The question here is at which pressure the lattice parameter c of ReMo3Te4S4 (Pm) reaches 13.171 Å, within 0.020 Å. I answered it with rev-vdW-DF2 calculations in CP2K. Only a fixed set of settings could be run, namely 0, 0.5, 1 and 2 GPa.

The starting point was 0.5 GPa, where the value came out as 13.051 Å.

The last result was too low, and because pressure usually shortens the lattice parameters, the following run used 0 GPa. It returned 13.159 Å.

The result meets the target of 13.171 Å within the tolerance, which ended the search after two runs.